We searched for the strain along [110] under uniaxial stress at which LaCu2Si2 (I4/mmm) had a density of 6.379 g/cm³, allowing a deviation of 0.006 g/cm³. All runs used PBEsol in Quantum ESPRESSO 7.5. We could only run calculations at 0, +1.5, +3 and +4.5 %, so we limited the search to these settings.

The first run, at 0 %, gave 6.453 g/cm³.

At this point the value was too high. We knew that stretching a crystal usually lowers its density, so we chose +1.5 % as the next setting, on the side that this pointed to. It gave 6.421 g/cm³.

The last two runs defined a straight line, which met the target at about +3.5 %. We chose +3 % as the nearest setting, and it gave 6.377 g/cm³.

That was close enough, and the search ended here.